# Finding the biaxial strain in the (001) plane that gives NiAuSn8 (C222) a chosen volume per atom

At what biaxial strain in the (001) plane does the volume per atom of NiAuSn8 (C222) reach 23.384 Å³, to within 0.070 Å³? We answer this with calculations using r2SCAN in the unnamed plane-wave code. We can carry out runs at -2, -1, 0, +1 and +2 % and at no other settings.

Our first calculation is made at 0 %. It gives 24.092 Å³.

So far the value is too high. Physics gives a clear hint here: stretching a crystal usually gives it more volume. Following that hint, we move to -2 % and obtain 23.373 Å³.

The search is finished, since this value is close enough to 23.384 Å³. It took two runs.